Task: determine the biaxial strain in its plane for which the minimum direct gap of WS2 (single layer) equals 1.804 eV to within 0.010 eV, using WC calculations in SIESTA 5.4.2. Calculations can only be run at the following settings: -1, -0.5, 0, +0.5 and +1 %.

The first run, at 0 %, gives 1.950 eV. Too high, but the direction cannot be judged from one point. A second run at +0.5 % gives 1.878 eV. Linearly, the target would lie at about +1.01 %. The closest setting available is +1 %. It gives 1.810 eV. That lies within the tolerance, and the search is complete after three runs.